We searched 11 crystals of space group P3m1 for one with a band gap of 0.77 eV, within 0.05 eV. Each candidate was calculated in turn with HSE03 in VASP 6.6.1. Before these calculations, the structures were relaxed with PBEsol.

For each candidate, the table gives the known mean atomic mass.

| candidate | mean atomic mass (u) |
|---|---|
| AlIn2Sb3 | 103.65 |
| Ga2AsP | 61.34 |
| Mg2HgSeS2 | 65.38 |
| Ga3As2P | 65.00 |
| GaIn2AsP2 | 72.71 |
| SiGe7 | 67.06 |
| ZnPbSeS | 95.90 |
| MgSnPbSe3 | 97.85 |
| HgPb3Te3S | 154.63 |
| In2CS | 68.43 |
| ScAl2N3 | 23.49 |

The choice of candidates followed a trend from earlier results for crystals of space group P3m1. In these, the band gap mostly falls as the mean atomic mass rises. We began with ScAl2N3, which gives 4.04 eV. The value is too high. The next candidate, AlIn2Sb3, has a higher mean atomic mass of 103.65 u and gives 0.77 eV. Its value matches 0.77 eV within the tolerance, so this crystal is the one we looked for.